The question here is which of 8 crystals of space group P4/mmm that contain chlorine has a density of 1.8 g/cm³, within 0.1 g/cm³. The density is calculated one candidate at a time with PBE in VASP. The following table gives the mean atomic mass of all candidates, which is known beforehand.

```
candidate  mean atomic mass (u)
ScPtCl4                    63.6
ZnInCl4                    53.7
PrWCl2                     98.9
Hg2ICl                    140.9
Er4Cl                     140.9
Ga2PtCl4                   68.0
Bi2BrClO4                  74.7
Ca3Cl2                     38.2
```

Among crystals of space group P4/mmm that contain chlorine, a higher mean atomic mass has mostly been found together with a higher density in earlier results, so this helped decide which candidate to try next.

The first candidate is Ga2PtCl4, and its density comes out as 4.0 g/cm³. Since the result is above the target, a crystal with a lower mean atomic mass is chosen next. This is Ca3Cl2, whose mean atomic mass is 38.2 u, and it gives 1.8 g/cm³. The result is within the tolerance, which means this crystal is the answer, found after two runs.